**CoAsP (P2_1): locating a target minimum direct gap as a function of biaxial strain in the (001) plane**

A target minimum direct gap of 0.481 eV for CoAsP (P2_1), within 0.004 eV, is approached by varying the biaxial strain in the (001) plane, with each run computed using PBE in GPAW with local orbitals. No settings other than -3.6, -2.4, -1.2 and 0 % were available for the calculations.

The first run, at 0 %, gives 0.393 eV.

The value from the first run at an extreme setting was found to be too low, which left settings on one side only. −1.2 % was taken next and gave 0.434 eV.

A straight line through the last two runs reaches the target at about −2.6 %. The nearest available setting, −2.4 %, gives 0.466 eV.

The direction is confirmed but the distance is too short, so the next run is placed at −3.6 %. It results in 0.481 eV.

With this value, the target of 0.481 eV is reached within the tolerance after four runs, and the search was stopped.